# Finding the strain along [0001] under uniaxial stress that gives AuSn (NiAs type) a chosen density

This section asks what strain along [0001] under uniaxial stress brings the density of AuSn (NiAs type) to 11.422 g/cm³. A tolerance of 0.005 g/cm³ applies, and the calculations use HSE06 in the unnamed code. Runs can be carried out at -1, -0.5, 0, +0.5 and +1 %, and at no other setting.

The first setting tried is -1 %. It gives 11.448 g/cm³. The value so far is too high. It is known that stretching a crystal usually lowers its density. The next run therefore uses -0.5 %, which gives 11.422 g/cm³. This meets the target of 11.422 g/cm³ within the tolerance. Two runs were needed in total.